# Picking a crystal by band gap from crystals that contain boron

Among 13 crystals that contain boron, I want the one whose band gap comes to 3.190 eV within 0.200 eV. The band gap is calculated with PW91 in VASP, candidate by candidate.

Earlier calculations give the following mean nearest-neighbour distance for the candidates:

```
candidate,structure,mean nearest-neighbour distance (Å)
NiB,Cmcm,1.9463
LiPt3B,P6/mmm,2.2752
CaSnB2O6,R-3,1.5567
ScB2,P6/mmm,2.0538
SrAl2B2O7,R32,1.5568
SrAl2B2S7,R32,1.9995
BN,wurtzite,1.5669
BAs,zinc blende,2.0866
AlBN2,P-4m2,1.7026
AgPt3B,P6/mmm,2.2831
AlB2N3,I-4m2,1.6545
NbVBC,R3m,2.1674
BaSnB2O6,R-3,1.5899
```

Earlier results for crystals that contain boron show that those with a larger mean nearest-neighbour distance mostly have a smaller band gap. I use this to choose the next candidate. First candidate: CaSnB2O6. Its band gap comes out as 3.729 eV. The result is too high. Next is AlB2N3, with a mean nearest-neighbour distance of 1.6545 Å, which is larger. It gives 3.252 eV. This crystal meets the target of 3.190 eV, and the search is over.